# Tuning the change in volume per atom of MnNi2Ge (Heusler) through the pressure

The aim is to find the pressure at which the change in volume per atom of MnNi2Ge (Heusler) reaches -6.08 %, within 0.20 %. Calculations with SevenNet-0 in SevenNet are used to answer this. The choice is limited to 2.5, 5, 7.5 and 10 GPa, because runs were possible only at these settings.

At 7.5 GPa, the first calculation gives -4.83 %.

The value is too high. Since a single run does not show the direction, a second run follows at 5 GPa, giving -3.34 %.

A straight line through the last two runs reaches the target at about 9.6 GPa. The nearest available setting is 10 GPa, which gives -6.19 %.

With -6.19 % at 10 GPa, the target is met after three runs.